We want the volume per atom of PtS (P4_2/m) at 18.4 Å³, within 0.1 Å³. Calculations with HSE06 in VASP tell us which share of S replaced by Se achieves this. Here the calculation accepts only a few settings, namely 0, 12.5, 50, 75 and 100 %.

Our first setting is 0 %. It gives 17.0 Å³.

Our first choice is the setting at one end of the range, and the result is too low. Only one side is left to search. We continue with 50 %, which gives 18.4 Å³.

That meets the target: at 50 % the value is 18.4 Å³.